The task is to pick out, from 10 crystals that contain titanium, one that has a formation energy of −2.6666 eV/atom within 0.1000 eV/atom. We calculate the formation energy for a single candidate at a time with LDA, run in GPAW. The table below lists the volume per atom of all candidates, taken from calculations done earlier.

| candidate | volume per atom (Å³) |
|---|---|
| NaTi2BiO6 (P4mm) | 11.7 |
| TiO2 (I4/mmm) | 11.5 |
| ZrTiPb2O6 (R3m) | 12.9 |
| YTiGe (P4/nmm) | 19.7 |
| HfTiO4 (I4_1/a) | 10.2 |
| TiMo3 (Cmmm) | 15.0 |
| TiSnPb2O6 (I4/m) | 12.3 |
| NaTiAsCl (R3m) | 18.8 |
| TiBrCl (P4/nmm) | 20.2 |
| TiGeSn2O8 (Cmm2) | 10.7 |

Earlier results for crystals that contain titanium show that those with a larger volume per atom mostly have a higher formation energy as well, and we can use this to guide our choice.

1. A first calculation for TiO2 gives −3.3462 eV/atom.
2. The result is too low. Following our rule, we turn to ZrTiPb2O6, which has a larger volume per atom of 12.9 Å³, and obtain −2.7107 eV/atom.

So this is the crystal we were looking for, with a result close enough to −2.6666 eV/atom. The search took two runs.